The aim is a minimum direct gap of 1.51 eV, within 0.20 eV, among 15 crystals of space group P2_13. Each candidate gets its own PBEsol calculation in GPAW 26.7.0. Known mean nearest-neighbour distances of the candidates, taken from earlier calculations:

\begin{tabular}{lr}
\hline
candidate & mean nearest-neighbour distance (Å) \\
\hline
WSnO4 & 1.84 \\
RhSbS & 2.46 \\
OsGe & 2.44 \\
K3BiO3 & 2.33 \\
CoAsS & 2.27 \\
RuSi & 2.39 \\
IrSbS & 2.46 \\
IrSbTe & 2.64 \\
OsSi & 2.38 \\
SiO2 & 1.62 \\
CO2 & 1.25 \\
WPbO4 & 1.87 \\
HfSO & 2.24 \\
SnSO & 2.29 \\
IrSbSe & 2.56 \\
\hline
\end{tabular}

Previous data on crystals of space group P2_13 link a larger mean nearest-neighbour distance to a smaller minimum direct gap in most cases, and that steers which candidate comes next. For IrSbTe, the first candidate, the calculated minimum direct gap is 1.06 eV. With the value too low, IrSbSe comes next for its smaller mean nearest-neighbour distance of 2.56 Å, and it gives 1.37 eV. This is the crystal we were looking for, so the search stops here.